### Setting the strain normal to the plane of AlAs (zinc blende) through the biaxial strain in the (001) plane

The task is set for AlAs (zinc blende). At which biaxial strain in the (001) plane does its strain normal to the plane come to -0.896 %, within 0.200 %? Calculations with CHGNet 0.3.0 in the chgnet package are used to answer this. The runs are limited to -1, -0.5, +0.5 and +1 %.

The first run is made at +1 %. It gives -1.815 %. The present value is too low. The side to search is set by a known relation: a crystal that is stretched in a plane usually gets thinner across it. Accordingly -0.5 % is used. It yields 0.690 %. The last two runs are joined by a straight line. It meets the target at about +0.45 %. At +0.5 %, the nearest setting, -0.982 % is found. With this, the tolerance is met after three runs. No further runs are made.